Among 11 films that contain oxygen, which one has an ionisation energy of 5.05 eV (within 0.07 eV)? We compute candidates singly with PBEsol in VASP. Earlier calculations give the mean nearest-neighbour distance of each candidate, as the following table lists.

| candidate | crystal structure | film | mean nearest-neighbour distance (Å) |
|---|---|---|---|
| Ti3V2O10(001) | – | 7 Å, V at the surface | 1.83 |
| Mg2SiO4(010) | Pbam | 8.8 Å | 1.84 |
| SiO2(100) | P4_32_12 | 7.6 Å | 1.62 |
| NaClO3(001) | P2_1/m | 12.4 Å | 1.70 |
| ZnSi2SnO6(001) | C2/c | 7.7 Å | 1.70 |
| LiInO2(110) | I4_1/amd | 4.6 Å | 2.02 |
| K2SeCl2O5(010) | – | 11 Å, Se at the surface | 1.80 |
| Zn5Cd3Sn2O10(11-20) | – | 8 Å, Sn at the surface | 1.99 |
| Sc2O3(0001) | R-3c | 4.7 Å | 1.95 |
| La2SO6(001) | C2/c | 15.9 Å | 1.86 |
| ZrHfO4(010) | P2_1/m | 7.1 Å | 2.01 |

For films that contain oxygen, earlier results link a larger mean nearest-neighbour distance mostly to a lower ionisation energy. We pick candidates with this in mind. Zn5Cd3Sn2O10(11-20) comes first. Its ionisation energy is 5.41 eV. The value lies above the target, so the next candidate has a larger mean nearest-neighbour distance: LiInO2(110) at 2.02 Å, giving 5.04 eV. With this the target 5.05 eV is reached, and this crystal is our answer. The search uses two runs.